Out of 11 crystals that contain tantalum, one with a Debye temperature of 368.62 K is wanted, within 10.00 K. The Debye temperature of each candidate is calculated separately, with PET-OMat-S in UPET 0.3.1. The table below lists the mean nearest-neighbour distance of every candidate, taken from earlier calculations.

\begin{tabular}{lr}
\hline
candidate & mean nearest-neighbour distance (Å) \\
\hline
Hf2Ta3 (C2/m) & 2.88 \\
Ta2OsW (Heusler) & 2.78 \\
TaNb2Al7Ni2 (Cm) & 2.66 \\
Ta3Ir4MoSi4 (Pm) & 2.48 \\
TaVC2 (R3m) & 2.00 \\
TaVN (P3m1) & 2.07 \\
TaW7 (P-4m2) & 2.63 \\
HfTaSi (Pnma) & 2.65 \\
Ti3TaCu2 (P4/mmm) & 2.73 \\
Ta2Nb2C3 (I4/mmm) & 2.18 \\
Ta3Co3RuGe (R3) & 2.55 \\
\hline
\end{tabular}

In earlier results for crystals that contain tantalum, the mean nearest-neighbour distance and the Debye temperature mostly move in opposite directions, so that a larger mean nearest-neighbour distance tends to mean a lower Debye temperature. The candidates are picked with this in mind.

First, TaVN is calculated, giving 422.53 K. This is too high, so the next candidate has a larger mean nearest-neighbour distance: Ta2Nb2C3, whose mean nearest-neighbour distance is 2.18 Å. It gives 516.67 K. Against expectation, Ta2Nb2C3 lies further from the target. The mean nearest-neighbour distance alone does not decide the outcome, so the search goes on. Since the value is too high, the next choice is TaW7, with a larger mean nearest-neighbour distance of 2.63 Å. The result is 330.08 K. A linear estimate from the last two results places the target near a mean nearest-neighbour distance of 2.54 Å. The closest remaining candidate is Ta3Co3RuGe (2.55 Å), which gives 229.64 K. Contrary to the rule of thumb, Ta3Co3RuGe moved the result further from the target. This shows that the mean nearest-neighbour distance is not all that matters. We continue. Since the value is too low, the next choice is Ta3Ir4MoSi4, with a smaller mean nearest-neighbour distance of 2.48 Å. The result is 367.26 K. This meets the target: Ta3Ir4MoSi4 gives 367.26 K. In total, five runs were needed.